## A search over the biaxial strain in the (001) plane for a target density of Ni3Pd2PtSi3 (Pm)

For Ni3Pd2PtSi3 (Pm), the density depends on the biaxial strain in the (001) plane. The aim is a density of 9.35 g/cm³, within 0.01 g/cm³. We calculate it with PBE in Quantum ESPRESSO 7.5. Runs are possible at -2, -1, 0, +1 and +2 %, and at no other setting.

The first setting is +1 %. It gives 9.29 g/cm³. The current value is too low. We recall that stretching a crystal usually lowers its density. This points to -1 % as the next setting, and the calculation gives 9.42 g/cm³.

A straight line through the two latest results suggests about +0.1 %. Since 0 % is the nearest setting, we run there. It gives 9.35 g/cm³. That value falls within the tolerance, and the search stops here.